Among 10 crystals of space group P2/m that contain sulfur, we look for one with a lattice parameter b of 4.2919 Å, to within 0.0300 Å. Candidates are calculated one after another with MACE-MPA-0 in MACE. The mean atomic mass is already known for each candidate and is listed below.

```
candidate    mean atomic mass (u)
PdPtS2                       91.4
NaCr2S4                      36.5
Sn4Pb2Se3S3                 101.9
Mg6SO5                       21.5
GaCdS2Cl                     56.3
Pb6SeS5                     123.5
Cr2CuS4                      42.3
ScInSeS2                     60.6
Ge4Te2SeS                    82.1
Hg4Te2SeS                   146.1
```

The choice is guided by earlier results for crystals of space group P2/m that contain sulfur: in these, a higher mean atomic mass mostly comes with a larger lattice parameter b.

For Mg6SO5, the first candidate, the calculated lattice parameter b is 3.1434 Å. The value is below the target. The next candidate, Pb6SeS5, has a higher mean atomic mass of 123.5 u and yields 4.2819 Å. With 4.2819 Å, Pb6SeS5 fulfils the condition after two runs.